## Strain along [110] under uniaxial stress and the volume per atom of BaIF (P4/nmm)

The aim of this series of runs is to find the strain along [110] under uniaxial stress at which the volume per atom of BaIF (P4/nmm) reaches 30.493 Å³, within 0.040 Å³. Each run is a PBE calculation in the unnamed plane-wave code. Calculations in this data set can be run only at -2.25, -1.5, -0.75 and 0 %, and no intermediate settings are available.

A first calculation at 0 % returns 30.368 Å³.

The search began at one end of the settings, where the result turned out too low. Only one direction was left open after that, and the following run, at -1.5 %, gave 30.778 Å³.

From a straight line through the previous two points, the target should lie at about -0.46 %. The run at -0.75 %, the closest setting available, returns 30.520 Å³.

That result lies close enough to the target of 30.493 Å³, and no further runs were needed.

The runs described above are summarised in the table that follows, listed in the order in which they were run.

| strain (%) | volume per atom (Å³) |
|---|---|
| 0 | 30.368 |
| -1.5 | 30.778 |
| -0.75 | 30.520 |